Here is the question. Which of these 15 crystals of space group Amm2 has a maximum zone-centre phonon frequency without LO shift of 953 cm⁻¹, within 20 cm⁻¹? We calculate the maximum zone-centre phonon frequency without LO shift one candidate at a time, with PBE in the unnamed plane-wave code.

Earlier calculations already give the mean nearest-neighbour distance for each candidate. The table shows them.

| candidate | mean nearest-neighbour distance (Å) |
|---|---|
| YTaPb2O6 | 2.06 |
| Sr2ZrTiO6 | 2.07 |
| SnPN3 | 1.74 |
| KNbO3 | 2.07 |
| Ti3Co2NiSi3 | 2.41 |
| RbK5S6 | 2.69 |
| TaNb2AsO10 | 1.82 |
| CaTi2PbTeO5 | 2.06 |
| Ba2VSbO6 | 1.96 |
| NaLuTi2O6 | 1.96 |
| VFeB2 | 1.99 |
| TaPb2BiO6 | 2.07 |
| Ga3InP4 | 2.41 |
| SrHf2PbO6 | 2.15 |
| LaTaPb2O6 | 2.09 |

Here is a rule of thumb for crystals of space group Amm2. When the mean nearest-neighbour distance is larger, the maximum zone-centre phonon frequency without LO shift is mostly lower. Earlier results support this, and we use it to choose.

We calculate Ba2VSbO6 first and get 823 cm⁻¹. The result is too low, so the next mean nearest-neighbour distance should be smaller. TaNb2AsO10 has 1.82 Å. It gives 962 cm⁻¹. This is close enough to 953 cm⁻¹. So this crystal is the one we wanted.